The question was at which biaxial strain in the (10-10) plane the mean nearest-neighbour distance of Zn3CdS4 (P3m1) would come to 2.338 Å, with a tolerance of 0.001 Å. Calculations with r2SCAN+D4 in the unnamed plane-wave code were used to answer it. Only the settings -0.75, 0, +0.75 and +1.5 % were accessible to the calculations.

Starting at 0 %, the calculation returned 2.346 Å.
The result was too high, and it is known that stretching a crystal usually moves its atoms apart. The search therefore moved to −0.75 %, which gave 2.338 Å.
This was within the tolerance, and the search ended there.